Using r2SCAN in VASP 6.6.1, I vary the biaxial strain in the (100) plane until the volume per atom of V2Zn3O8 (Cmce) is 11.22 Å³ to within 0.01 Å³. My runs have to be done at one of 0, +0.8, +1.6 and +2.4 %.

At 0 % the result is 11.13 Å³. The current value is too low, and stretching a crystal usually gives it more volume. That points me to +0.8 %, which came out at 11.22 Å³. Close enough to 11.22 Å³. Search done.